# Matching a set mean nearest-neighbour distance among crystals of three elements

Using r2SCAN in VASP, candidates from 12 crystals of three elements are calculated in turn to find a mean nearest-neighbour distance of 2.53 Å, within 0.04 Å. Each candidate is listed with its mean atomic mass, which is already known.

| candidate | structure | mean atomic mass (u) |
|---|---|---|
| La9Pd5Pt | P1 | 131.8 |
| TaVSi2 | R-3m | 72.0 |
| InAgS2 | P-4m2 | 71.7 |
| CdSnS2 | Pmmm | 73.8 |
| Li12Bi3Sb | Pm-3m | 52.0 |
| CsHF2 | I4/mcm | 43.0 |
| RbIO3 | R3m | 52.1 |
| Sn5Se3S2 | C2/m | 89.5 |
| YAl3Sb4 | Pmm2 | 82.1 |
| Cr2AlSi | P6_3/mmc | 39.8 |
| ZrNb2N3 | P2/m | 53.2 |
| ZrTi3O8 | I-42m | 30.2 |

For crystals of three elements, earlier calculations found a larger mean nearest-neighbour distance mostly where the mean atomic mass is higher. The next candidate is picked on that basis. A first calculation for La9Pd5Pt gives 3.00 Å. Since the value is too high, Sn5Se3S2 is tried next for its lower mean atomic mass of 89.5 u. It gives 2.93 Å. That is too high, so the next candidate should have a lower mean atomic mass: InAgS2, with 71.7 u, which gives 2.50 Å. This is the crystal sought, and the search ends.